Using PET-MAD-S 1.6 in UPET 0.3.1, we calculate the Young's modulus of 9 crystals of space group P6/mmm that contain boron one by one until a value of 428 GPa, within 7 GPa, turns up.

We start from the formation energy of each candidate, known from earlier calculations:

| candidate | formation energy (eV/atom) |
|---|---|
| HfB2 | −1.08 |
| MgTiB4 | −0.65 |
| VB2 | −0.80 |
| NbB2 | −0.78 |
| Zr3NbB8 | −1.01 |
| LaAg3B2 | 0.40 |
| ThLaRu6B4 | −0.53 |
| MoB2 | −0.28 |
| YB2 | −0.66 |

For crystals of space group P6/mmm that contain boron, earlier results show that the Young's modulus is mostly lower where the formation energy is higher. We let this guide the search.

1. The first candidate is YB2, with a Young's modulus of 296 GPa.
2. That's too low, so next is a crystal with a lower formation energy: HfB2, at −1.08 eV/atom. It gives 457 GPa.
3. From the last two results, a linear estimate places the target at a formation energy of about −1.00 eV/atom. Among the candidates left, Zr3NbB8 with −1.01 eV/atom is nearest. It gives 429 GPa.

This crystal meets the target, and the search ends after three runs.